Using PBE in Quantum ESPRESSO, we calculate the electron affinity of 11 films with (11-20) faces one at a time until one reaches 3.388 eV, within 0.060 eV.

Earlier calculations provide the band gap for all of the candidates, summarised in the table that follows.

```
candidate,crystal structure,film,band gap (eV)
AlGa2In2As5(11-20),R3m,6.3 Å,0.44
AlBN2(11-20),R3m,7.2 Å,1.81
HfAl2PbO6(11-20),P-3m1,5.2 Å,2.03
ZnCdBrN(11-20),R3m,6.9 Å,0.63
In5As2P3(11-20),R3m,4.3 Å,1.69
ScAlGaN3(11-20),P3m1,4.6 Å,0.45
Si2GeSn(11-20),R3m,"6.2 Å, H-capped",1.42
AlB3N4(11-20),P3m1,4.1 Å,1.72
GaCuO2(11-20),P6_3/mmc,6.0 Å,0.71
MgSnAs2(11-20),R3m,8.6 Å,0.56
ZnTe(11-20),wurtzite,8.7 Å,2.02
```

Within films with (11-20) faces, earlier results link a larger band gap to a smaller electron affinity in most cases, which offers a guide for the search.

A first calculation on AlGa2In2As5(11-20) yields 4.596 eV. Being above the target, this result leads us to In5As2P3(11-20), which has a larger band gap of 1.69 eV. The calculation returns 3.577 eV. The last two results, joined by a straight line, point to a band gap of about 1.92 eV. We take ZnTe(11-20), whose band gap of 2.02 eV is closest, and obtain 3.343 eV. The value for ZnTe(11-20), 3.343 eV, lies close enough to 3.388 eV, which concludes the search after three runs.